This search examines 11 crystals of 5 elements for a formation energy of −3.04 eV/atom, with a tolerance of 0.10 eV/atom. Each candidate is calculated individually with MACE-MPA-0, using MACE.

Values of the mean nearest-neighbour distance from earlier calculations are listed below for all candidates.

```
candidate,mean nearest-neighbour distance (Å)
ZrSi4Sn3S2O14 (Pm),1.7472
ZrHfTi2Pb4O12 (Imm2),2.0378
KZrTiSnO6 (Cm),2.0156
ZrHf3Te2S2O4 (P1),2.2953
BaSrRuSnO6 (I-4),2.1745
Ba2Ca2ZnPd3O8 (P4/mmm),2.1412
LuScAlGaO6 (Cm),1.9306
ScInSiGeO7 (P1),1.7693
BaSrTiSnO6 (Pmmm),2.1722
Al2GaIn3Sb4As2 (C2),2.7839
Al4GaSb2AsP2 (C2),2.4701
```

The choice of candidates is guided by earlier results for crystals of 5 elements, in which a larger mean nearest-neighbour distance mostly accompanies a higher formation energy. The search begins with BaSrRuSnO6, which gives −2.07 eV/atom. This is too high, so a crystal with a smaller mean nearest-neighbour distance is taken next. The choice is LuScAlGaO6, with a mean nearest-neighbour distance of 1.9306 Å, and it gives −3.08 eV/atom. This crystal therefore meets the target of −3.04 eV/atom, and the search concludes after two runs.